We want the share of Zr replaced by Ta at which ZrC (rock salt) has a Young's modulus of 480.33 GPa, give or take 9.00 GPa. The runs below use PBEsol in the unnamed code. For this one, runs can be done at 0, 25, 50 and 75 % and nowhere in between.

I started at 0 %, which gives 413.39 GPa. Since the opening run sat at an extreme of the available settings and fell short, there is only one direction left to go. The next choice is therefore 25 %, which gives 461.76 GPa. The direction was right, but the change was too small. Going further, to 50 %, gives 504.69 GPa. Neither 25 % nor 50 % is within the tolerance, although the target of 480.33 GPa sits between their results and no setting lies between them. The closest result belongs to 25 %: 461.76 GPa. A linear estimate places the target at about 36 %.

To keep things easy to follow, all runs are collected below in the order they were done.

```
share replaced (%)  Young's modulus (GPa)
0                                  413.39
25                                 461.76
50                                 504.69
```